Among 13 crystals that contain tungsten, an elastic constant C12 of 101 GPa, within 4 GPa, is sought. Each candidate is calculated in turn with PET-OMat-S in UPET.

Earlier calculations give the volume per atom for each candidate, as follows.

```
candidate   structure  volume per atom (Å³)
ZrW3N4           P3m1                  12.7
CrW3N4           P3m1                  11.6
RhW            P4/mmm                  14.9
CoNi2WSi8        P4mm                  13.8
HfWCN             R3m                  11.2
ZrTi2WC4         R-3m                  10.9
WGe3Pb3O12         R3                  18.1
TaW7            P-4m2                  16.7
Ti2VMn4W         R-3m                  12.9
Ti2InW         P4/mmm                  17.7
Ta3WN4          P-6m2                  10.8
WMoSb2          P-6m2                  20.1
NiW2           I4/mmm                  14.6
```

The choice is guided by earlier results for crystals that contain tungsten: a larger volume per atom usually comes with a lower elastic constant C12. NiW2 is calculated first and gives 248 GPa. Too high. Next is a crystal with a larger volume per atom: WMoSb2, at 20.1 Å³. It gives 91 GPa. The value lies below the target, so WGe3Pb3O12 is chosen for its smaller volume per atom, 18.1 Å³. It yields 22 GPa. Against the rule of thumb, WGe3Pb3O12 moved the result away from the target. The volume per atom does not decide alone. With the value below the target, RhW is tried next for its smaller volume per atom of 14.9 Å³. The result is 99 GPa. The result is within the tolerance. This crystal is the one sought, found after four runs.